The task is to find the strain along [001] under uniaxial stress at which BaSrZr2O6 (Imm2) has a density of 5.72 g/cm³, within 0.01 g/cm³. Calculations with rigid-ion Morse, run in LAMMPS 22 Jul 2025, provide the answer. The available runs cover -1.2, 0, +1.2 and +2.4 % and nothing in between.

The first run, at 0 %, gives 5.75 g/cm³.

So far the result is too high, and stretching a crystal usually lowers its density. That points the search toward +2.4 %, where the value becomes 5.69 g/cm³.

Drawing a straight line through the last two points puts the target near +1.2 %. The closest setting we can use is +1.2 %, and it yields 5.72 g/cm³.

The value meets the target of 5.72 g/cm³ within the tolerance. The search is complete after three runs.